To find which of 11 crystals that contain tantalum reaches a density of states near the Fermi level of 0.44 states/eV per atom (within 0.03 states/eV per atom), I ran PBEsol in Elk on one candidate after another. For the structures I used r2SCAN relaxations done in advance, with a different method from the one used here.

The mean atomic mass is already known for every candidate, as listed below.

```json
[
  {"candidate": "TiTaSiGe (Pmm2)", "mean atomic mass (u)": 82},
  {"candidate": "TaW (Cmmm)", "mean atomic mass (u)": 182},
  {"candidate": "Ta2WMoP4 (Pmm2)", "mean atomic mass (u)": 96},
  {"candidate": "TaGe (zinc blende)", "mean atomic mass (u)": 127},
  {"candidate": "TiTaC (P-3m1)", "mean atomic mass (u)": 80},
  {"candidate": "Ta3AlC (Pm-3m)", "mean atomic mass (u)": 116},
  {"candidate": "Zr2TiTaN2 (Amm2)", "mean atomic mass (u)": 73},
  {"candidate": "TaRu3 (Cu3Au type)", "mean atomic mass (u)": 121},
  {"candidate": "TaSi (I-4m2)", "mean atomic mass (u)": 105},
  {"candidate": "TaN (NiAs type)", "mean atomic mass (u)": 97},
  {"candidate": "TaAl2Cu (P4/mmm)", "mean atomic mass (u)": 75}
]
```

For crystals that contain tantalum, earlier results show that those with a higher mean atomic mass mostly have a higher density of states near the Fermi level, so I used that to guide the choice.

The first candidate is TaGe, and its density of states near the Fermi level comes out as 0.82 states/eV per atom. Since the value is too high, the next choice is Ta2WMoP4, whose mean atomic mass is lower at 96 u. The result is 0.44 states/eV per atom. This crystal is the one I was searching for.